### Locating a crystal with a given mean nearest-neighbour distance among crystals that contain selenium

Among 14 crystals that contain selenium, which one has a mean nearest-neighbour distance of 2.6038 Å, to within 0.0100 Å? Each candidate is calculated in turn with PBEsol+D3(BJ), using GPAW.

The table below lists the mean atomic mass of each candidate, which is already known.

```json
[
  {"candidate": "ZnCdSeS", "structure": "Pmm2", "mean atomic mass (u)": 72.21},
  {"candidate": "Cu2ZnSnSe4", "structure": "I-4", "mean atomic mass (u)": 78.38},
  {"candidate": "Zn3HgSe4", "structure": "P3m1", "mean atomic mass (u)": 89.08},
  {"candidate": "CdSe", "structure": "wurtzite", "mean atomic mass (u)": 95.69},
  {"candidate": "CaZn2SeS2", "structure": "P3m1", "mean atomic mass (u)": 52.32},
  {"candidate": "Zn4TeSe3", "structure": "P3m1", "mean atomic mass (u)": 78.25},
  {"candidate": "Al4TeSe2S", "structure": "P3m1", "mean atomic mass (u)": 53.19},
  {"candidate": "Cd3Te2Se", "structure": "P3m1", "mean atomic mass (u)": 111.90},
  {"candidate": "Mg2Cd4Te5Se", "structure": "Pmm2", "mean atomic mass (u)": 101.27},
  {"candidate": "SeS", "structure": "P4/mmm", "mean atomic mass (u)": 55.52},
  {"candidate": "BeCd3TeSe3", "structure": "P3m1", "mean atomic mass (u)": 88.84},
  {"candidate": "Ga2SeS", "structure": "P6_3mc", "mean atomic mass (u)": 62.62},
  {"candidate": "Zn3SeS2", "structure": "P6_3mc", "mean atomic mass (u)": 56.54},
  {"candidate": "ZnCdSe2", "structure": "P3m1", "mean atomic mass (u)": 83.93}
]
```

Earlier results for crystals that contain selenium show that those with a higher mean atomic mass mostly have a larger mean nearest-neighbour distance, and we use this to guide the choice. Our first candidate, Zn3SeS2, gives 2.3171 Å. Too low. A higher mean atomic mass should help, so Mg2Cd4Te5Se is next, with a mean atomic mass of 101.27 u. It gives 2.7198 Å. A straight line through the last two results puts the target at a mean atomic mass of about 88.39 u. Of the remaining candidates, BeCd3TeSe3 comes nearest (88.84 u), and it gives 2.4775 Å. From a straight line through the two most recent results, we need a mean atomic mass of about 95.32 u. CdSe, with 95.69 u, is the closest of the remaining candidates and gives 2.6027 Å. That matches the target of 2.6038 Å within the tolerance, and the search is complete after four runs.